This section records a search among 10 crystals of space group R3m that contain selenium for one with a density of states at the Fermi level of 0.15 states/eV per atom, with a tolerance of 0.03 states/eV per atom. Candidates are calculated one after another with PBE+D3(BJ) using VASP. For each candidate, the volume per atom is already known from previous calculations and is tabulated below.

| candidate | volume per atom (Å³) |
|---|---|
| NbSeS | 19.7 |
| GaInTeSe2 | 24.8 |
| ScGaTeSe2 | 23.8 |
| ReTeSe | 21.4 |
| NbTeSe | 23.2 |
| ReSeS | 17.9 |
| ScSbTe2Se | 27.7 |
| GaSbTeSe2 | 25.1 |
| GaSbTe2Se | 27.0 |
| GaAsTeSe2 | 23.3 |

Among crystals of space group R3m that contain selenium, a larger volume per atom has mostly gone with a lower density of states at the Fermi level in earlier results, and the choice of candidates is guided by this.

The first candidate is ScSbTe2Se, with a density of states at the Fermi level of 0.01 states/eV per atom. Since the result falls short of the target, GaSbTe2Se is chosen next for its smaller volume per atom of 27.0 Å³. Its value is 0.16 states/eV per atom. This is the crystal sought, as its value is close enough to 0.15 states/eV per atom.